Finding the shear strain between [1-100] and [0001] that gives ZrTaC2 (R-3m) a chosen mean nearest-neighbour distance

For ZrTaC2 (R-3m), the shear strain between [1-100] and [0001] is to be found at which the mean nearest-neighbour distance comes to 2.2307 Å ± 0.0020 Å. Each setting is calculated with CHGNet 0.3.0 in the chgnet package. Within this protocol, a run can be made at each of 0, +1.5, +3 and +4.5 %, and at no setting outside this list.

Run 1 is made at 0 %. It gives 2.2759 Å.

The value obtained at the extreme setting used first is too high. This leaves only the settings on one side to be examined, beginning with +3 %, for which the calculation gives 2.2465 Å.

Assuming a straight-line dependence through the last two runs, the target would be met at about +4.6 %. At +4.5 %, the nearest available setting, the result is 2.2317 Å.

That is within the tolerance, and no further run is needed.